**Target bulk modulus for AuSn (NiAs type): scan of pressure**

At which pressure does the bulk modulus of AuSn (NiAs type) reach 87.90 GPa within 0.60 GPa? Determined by calculations with PET-OMAD-S in UPET. Runs are possible only at 0, 0.5, 1, 1.5 and 2 GPa.

At 0 GPa: 84.61 GPa.

1 GPa is tried next, as the first run, made at the outermost setting, came out too low and left settings on one side only. Result: 90.35 GPa.

By a straight line through the last two runs, the target lies at about 0.57 GPa. Run at 0.5 GPa, the nearest available: 87.53 GPa.

The search is complete after three runs, as this result lies within tolerance.